**Finding a crystal with a given mean nearest-neighbour distance among crystals that contain oxygen**

Among 11 crystals that contain oxygen, I look for one whose mean nearest-neighbour distance is 1.6587 Å within 0.0200 Å. Each candidate gets its own PBE calculation in VASP 6.6.1. Below, each candidate is listed with its mean atomic mass, which I already have.

<table>
<tr><th>candidate</th><th>structure</th><th>mean atomic mass (u)</th></tr>
<tr><td>CaCu3Sn4O12</td><td>Im-3</td><td>44.88</td></tr>
<tr><td>ZrSiN2O</td><td>Cm</td><td>32.66</td></tr>
<tr><td>LaTaVO6</td><td>P312</td><td>51.87</td></tr>
<tr><td>KAgO</td><td>I4/mmm</td><td>54.32</td></tr>
<tr><td>Ga2O3</td><td>P-3m1</td><td>37.49</td></tr>
<tr><td>ZrSi3O8</td><td>R3m</td><td>25.29</td></tr>
<tr><td>NaLiCu2O4</td><td>P-1</td><td>27.63</td></tr>
<tr><td>Sr2NiTeO6</td><td>Immm</td><td>45.75</td></tr>
<tr><td>VInO3</td><td>R3c</td><td>42.75</td></tr>
<tr><td>TaPO</td><td>P2_1/c</td><td>75.97</td></tr>
<tr><td>Li2Ga2SiGe3O12</td><td>P1</td><td>29.56</td></tr>
</table>

For crystals that contain oxygen, earlier results link a higher mean atomic mass to a larger mean nearest-neighbour distance in most cases. I pick candidates with this in mind.

I start with Sr2NiTeO6, which gives 2.0838 Å. The result is above the target. Next is ZrSi3O8, with a lower mean atomic mass of 25.29 u, which gives 1.6477 Å. The search ends with ZrSi3O8, which gives 1.6477 Å. I needed two runs.